For CsCuCl3 (C222_1), the biaxial strain in the (001) plane is varied until the volume per atom comes to 25.896 Å³, within 0.040 Å³. The calculations use PBEsol in VASP. Runs are possible at -1, -0.5, 0, +0.5 and +1 % only.

The first run, at 0 %, gives 25.738 Å³. The result so far is too low, and stretching a crystal usually gives it more volume. This points to +0.5 %. Result: 25.917 Å³. At +0.5 %, the result is 25.917 Å³, which meets the target of 25.896 Å³. This took two runs. Between the runs, an interpolation puts exactly 25.896 Å³ at about +0.441 %.